Among 12 crystals that contain zirconium, we look for a density of 4.39 g/cm³, within 0.10 g/cm³. Calculations with PET-MAD-S 1.6 in UPET handle one candidate at a time. We already know the mean atomic mass of all candidates. Here it is:

```
candidate            mean atomic mass (u)
ZrAl2 (P6_3/mmc)                       48
ZrTi2Pb3O9 (Cm)                        64
Zr2InN (P6_3/mmc)                      78
ZrPb3F10 (Pmmm)                        64
Zr2HfTi2N5 (I4/mmm)                    53
ZrTaSi4 (F222)                         64
ZrTiO4 (Pmma)                          34
Zr4Ti2NbMoSi8 (Cm)                     55
ZrS2 (fluorite)                        52
Zr4CN3 (Cmmm)                          52
ZrNbN2 (P-6m2)                         53
Zr4HfNb2N7 (C2/m)                      59
```

In earlier results for crystals that contain zirconium, those with a higher mean atomic mass mostly had a higher density. This rule shapes which candidate comes next.

1. The first candidate is Zr2InN. Its density comes out at 7.36 g/cm³.
2. This is above the target. A candidate with a lower mean atomic mass should help, and Zr4Ti2NbMoSi8 has one, at 55 u. Its result is 5.63 g/cm³.
3. A linear estimate from the last two results points to a mean atomic mass near 39 u. The closest remaining candidate is ZrTiO4, with 34 u. Its result is 4.37 g/cm³.

That result is close enough to the target of 4.39 g/cm³. The search ends with this crystal.